# Finding the biaxial strain in the (0001) plane at which Na3Sc3Ga2N6 (P-6) reaches a target density

Using VASP with r2SCAN, the search determines the biaxial strain in the (0001) plane at which the density of Na3Sc3Ga2N6 (P-6) equals 3.705 g/cm³, within a tolerance of 0.007 g/cm³. Calculations are limited to a fixed set of settings, namely -0.8, 0, +0.8 and +1.6 %.

The first run, at 0 %, gives 3.800 g/cm³. The value obtained so far is too high. Because stretching a crystal usually lowers its density, the search moves to +0.8 %, which gives 3.754 g/cm³. A linear estimate based on the last two runs gives about +1.65 %, and the run at the nearest available setting, +1.6 %, results in 3.708 g/cm³. The result is within the tolerance, so the workflow accepts it and stops the search.